# Tuning the lattice parameter a of TiO2 (P4_2/mnm) by pressure

Aim: find the pressure at which TiO2 (P4_2/mnm) has a lattice parameter a of 4.62 Å (tolerance 0.01 Å). Method: MACE-MPA-0, run in MACE. We are restricted to 0, 2.5, 5 and 7.5 GPa. Any other setting cannot be run.

Run 1, at 0 GPa, gives 4.65 Å.

2.5 GPa next, because the value is too high and pressure usually shortens the lattice parameters. Result: 4.62 Å.

This is close enough to 4.62 Å, so the search ends here, after two runs.